**Selection of a crystal from crystals of space group Cmc2_1 by its Young's modulus**

The aim is to find which of 9 crystals of space group Cmc2_1 has a Young's modulus of 131.8 GPa within 7.0 GPa. Calculations with PET-OMat-S+D3(BJ) in UPET treat the candidates one after the other.

The table below gives the volume per atom of every candidate from earlier calculations.

```
candidate	volume per atom (Å³)
GaIn2Sb3	32.8
ScIn2N3	15.2
Na2Se2S	22.8
CdHg2S3	25.7
Ge2N2O	13.8
In3BN4	12.4
In2BN3	11.4
GaIn2P3	23.6
Si2N2O	11.9
```

The choice of candidates follows a trend seen in earlier results for crystals of space group Cmc2_1. In these, a larger volume per atom usually comes with a lower Young's modulus. The search begins with GaIn2P3, which yields 95.2 GPa. To bring the value up, we move to Na2Se2S, which has a smaller volume per atom (22.8 Å³). Its result is 33.4 GPa. With Na2Se2S, the value moves the wrong way, which shows that factors besides the volume per atom matter. We proceed with further candidates. Since the result is too low, the next candidate has a smaller volume per atom. In3BN4 (12.4 Å³) gives 184.4 GPa. From a straight line through the two most recent results, the target corresponds to a volume per atom of about 16.0 Å³. The closest remaining crystal is ScIn2N3 (15.2 Å³), with a result of 128.2 GPa. With this result inside the tolerance, the search identifies this crystal and concludes after four runs.